The goal here is to find, among 9 crystals of space group Pmm2 that contain phosphorus, a crystal with a density of states near the Fermi level of 0.384 states/eV per atom, within 0.020 states/eV per atom. Each candidate is calculated separately with LDA in GPAW 26.7.0. The crystal structures were relaxed beforehand with r2SCAN, a different method from the one used for these calculations.

For every candidate, the mean atomic mass is already known. It is given in the following table.

```json
[
  {"candidate": "TaCrMo2P4", "mean atomic mass (u)": 69},
  {"candidate": "MgCuPI", "mean atomic mass (u)": 61},
  {"candidate": "Nb4AsP3", "mean atomic mass (u)": 67},
  {"candidate": "MgNiPI", "mean atomic mass (u)": 60},
  {"candidate": "MgCoPI", "mean atomic mass (u)": 60},
  {"candidate": "TaVMo2P4", "mean atomic mass (u)": 68},
  {"candidate": "Ag3P", "mean atomic mass (u)": 89},
  {"candidate": "TaWMo2P4", "mean atomic mass (u)": 85},
  {"candidate": "TaNbMo2P4", "mean atomic mass (u)": 74}
]
```

Earlier results for crystals of space group Pmm2 that contain phosphorus show that those with a higher mean atomic mass mostly have a lower density of states near the Fermi level. We use this to guide the choice of the next candidate.

1. The first candidate is TaCrMo2P4, with a density of states near the Fermi level of 0.492 states/eV per atom.
2. Since the result is above the target, we look for a higher mean atomic mass. TaWMo2P4, at 85 u, gives 0.385 states/eV per atom.

This result meets the tolerance, so this crystal is the one we wanted.